Which of the crystals of space group P-3m1 has the wanted density

Using PET-OMat-S in UPET, we calculate the density of 12 crystals of space group P-3m1 one by one until we find a density of 9.1 g/cm³ within 0.2 g/cm³.

Below is the mean atomic mass of each candidate, known before the search starts.

```
candidate,mean atomic mass (u)
Zn2SnTe2Se,97.27
Ce2SnO6,54.99
NbMoN2,54.22
FeNi2Pt,92.08
Co2Pd,74.76
Sc2InN3,41.13
Ni3Au5Sn8,131.91
Al6Ni2Ru,42.26
Ba6Na2PN,91.49
Nb2CN,52.96
Li2CuBr3,52.86
GaNi9Ge2,61.93
```

Previous results for crystals of space group P-3m1 indicate that the density is mostly higher when the mean atomic mass is higher. That helps us choose among the candidates.

1. Our first candidate, Nb2CN, gives 7.9 g/cm³.
2. As the value falls short of the target, the next candidate is chosen with a higher mean atomic mass. This is GaNi9Ge2 (61.93 u), which yields 9.0 g/cm³.

That makes it the crystal we set out to find.